The target here is a lattice parameter b of 4.285 Å for Sr2ZnS3 (Pnma), accepted within 0.010 Å. Runs at different values of the share of Sr replaced by Ba are calculated with PBE in CP2K 2026.2 until one meets it. No run can be made at settings other than 0, 12.5, 62.5, 87.5 and 100 %.

A first run is made at 0 %. It gives 4.119 Å. Because the first run was made at an extreme setting and came out too low, every remaining choice lies on one side of it. The workflow therefore moves to 62.5 %, and this run returns 4.232 Å. From the last two runs, a linear estimate puts the target at about 92 %. The run is made at 87.5 %, the nearest available setting, and gives 4.289 Å. That is close enough to the target of 4.285 Å, and the search stops after three runs.